### Which of the point defects in crystals that contain selenium has the wanted change in volume per atom

Using HSE06 in VASP, candidates among 10 point defects in crystals that contain selenium are calculated one by one until one has a change in volume per atom within 0.10 % of 1.48 %.

Known distances to the site's neighbours of the candidates, from earlier calculations, are listed below.

| candidate | crystal structure | defect | mean distance to neighbours (Å) |
|---|---|---|---|
| InAgSe2 | I-42d | Si-doped, cell of 40 atoms | 2.318 |
| Ag2HgSiTe2Se2 | C2 | Li-doped, cell of 32 atoms | 2.688 |
| MgSe | zinc blende | Sn-doped, cell of 54 atoms | 2.850 |
| Ga4SnSb2Se | I-42m | Bi-doped, cell of 40 atoms | 2.710 |
| CdSe | wurtzite | 25% Be | 2.410 |
| BeSe | zinc blende | 6.25% I | 2.526 |
| ScInSe2 | R3m | As-doped, cell of 52 atoms | 2.777 |
| ScZrAgSe4 | Imma | N-doped, cell of 56 atoms | 2.140 |
| InCuSe2 | I-42d | Pd-doped, cell of 32 atoms | 2.480 |
| ZnHgSeS | Cm | 12.5% Au, −3% biaxial strain in the (10-10) plane | 2.538 |

Guide for the choice: in earlier results for point defects in crystals that contain selenium, the change in volume per atom is mostly larger where the distance to the site's neighbours is larger. First comes Si-doped InAgSe2. Its change in volume per atom is -0.80 %. Since the value is too low, the search moves to a larger distance to the site's neighbours. The choice is Pd-doped InCuSe2 (2.480 Å), which gives -2.16 %. With Pd-doped InCuSe2, the result moved away from the target, which the rule of thumb did not predict. Distance to the site's neighbours is not everything, and the search continues. Since the value is too low, the search moves to a larger distance to the site's neighbours. The choice is Li-doped Ag2HgSiTe2Se2 (2.688 Å), which gives -1.16 %. The result lies below the target, so Sn-doped MgSe, whose distance to the site's neighbours is larger at 2.850 Å, is tried. It gives 1.52 %. That matches the target of 1.48 %, and the search stops after four runs.